For Li4NiPdAs4 (C2/m), we search for the biaxial strain in the (001) plane that brings the density to 4.821 g/cm³, allowing a deviation of 0.007 g/cm³. All runs use PBEsol in VASP. Only the following settings are available for runs: -1, -0.5, 0, +0.5 and +1 %.

The first run, at 0 %, gives 4.799 g/cm³.
At this stage the value is too low. Physics helps with the next step: stretching a crystal usually lowers its density. We therefore choose -1 %, which gives 4.875 g/cm³.
The linear estimate from the last two runs is about -0.29 %. The nearest setting we can use is -0.5 %, and it yields 4.836 g/cm³.
No setting meets the target of 4.821 g/cm³. Its value lies between the results for the neighbouring settings -0.5 % and 0 %, but both miss the tolerance. The nearer one is -0.5 %, which gives 4.836 g/cm³. Interpolating linearly between them, the target would be reached at about -0.30 %.

Here is the full list of runs from this exercise, kept in the order of calculation.

```
strain (%)  density (g/cm³)
0                     4.799
-1                    4.875
-0.5                  4.836
```